To find the biaxial strain in the (0001) plane giving ZrHf4NbN6 (P3m1) a strain normal to the plane of 2.02 % (tolerance 0.30 %), a series of r2SCAN calculations was carried out in VASP. Results can only be obtained for -3, -1.5, +1.5 and +3 %.

A first run at +1.5 % yields -1.38 %.

At this stage the result is too low. It is known that a crystal that is stretched in a plane usually gets thinner across it, so the search moved to -1.5 %, which gave 1.33 %.

This moved towards the target but fell short. A run further on, at -3 %, gives 2.64 %.

Neither -3 % nor -1.5 % gives a result within the tolerance, although the target, 2.02 %, lies between them. The closer of the pair is -3 %, at 2.64 %. Interpolating linearly between them gives an estimate of about -2.3 %.